**Exercise: the volume per atom of SrGaGeH (P3m1) as a function of the biaxial strain in the (0001) plane**

Suppose we need SrGaGeH (P3m1) with a volume per atom of 18.21 Å³, within 0.02 Å³. Which biaxial strain in the (0001) plane achieves this? Calculations with LDA in SIESTA will tell. Calculations are available only at the following settings: 0, +0.5, +1 and +1.5 %.

To start, we try 0 %, which gives 18.09 Å³. The value so far is too low. Because stretching a crystal usually gives it more volume, the next setting should lie on the side this indicates, so we try +0.5 %. It gives 18.20 Å³. That value lies close enough to the target of 18.21 Å³, and the search stops after two runs.